## Finding the biaxial strain in the (001) plane at which AlInAsP (Pmm2) reaches a chosen density

Our question concerns AlInAsP (Pmm2): for which biaxial strain in the (001) plane is its density equal to 4.33 g/cm³, within a tolerance of 0.01 g/cm³? We answer it by calculation, using SevenNet with SevenNet-l3i5. It should be kept in mind that runs are possible at -4.5, -3, -1.5 and 0 % and at no other settings.

Our starting point is 0 %, which gives 4.12 g/cm³. Our result is too low, and we use what is known to decide the next step. As stretching a crystal usually lowers its density, the appropriate setting is −3 %. With it we obtain 4.26 g/cm³. If we draw a straight line through the last two runs, it meets the target at roughly −4.5 %. We therefore take the nearest available setting, −4.5 %, and obtain 4.33 g/cm³. Since this value is close enough to the target of 4.33 g/cm³, the search is complete. It took three runs.